Let us find, among 8 films with (0001) faces that contain rhodium, one whose work function is 5.282 eV within 0.030 eV. We calculate the candidates one by one with PBEsol in GPAW 26.7.0.

Earlier calculations give the mean nearest-neighbour distance for each candidate, as listed here.

```
candidate      crystal structure                    film  mean nearest-neighbour distance (Å)
PdRh(0001)                     –  9 Å, Pd at the surface                                2.662
FeRh(0001)                     –  9 Å, Fe at the surface                                2.545
Rh3Si2(0001)               P-3m1                  10.1 Å                                2.393
Rh(0001)                     hcp                   4.3 Å                                2.614
Cu6RhSn(0001)                  –  8 Å, Rh at the surface                                2.569
Rh2O3(0001)                 R-3c                   4.6 Å                                1.922
Rh3W(0001)              P6_3/mmc                  10.8 Å                                2.602
RhIr(0001)                     –  9 Å, Ir at the surface                                2.653
```

This trend holds for films with (0001) faces that contain rhodium in earlier results: a larger mean nearest-neighbour distance mostly comes with a larger work function. It helps us decide which candidate to try.

We start with Cu6RhSn(0001), which gives 4.926 eV.

Since the result is too low, RhIr(0001) comes next. Its mean nearest-neighbour distance of 2.653 Å is larger. The calculation gives 5.671 eV.

From the last two results, a straight line points to a mean nearest-neighbour distance of about 2.609 Å. Among those left, Rh(0001) is closest with 2.614 Å. The calculation gives 5.282 eV.

This crystal fits the target, and the search is done.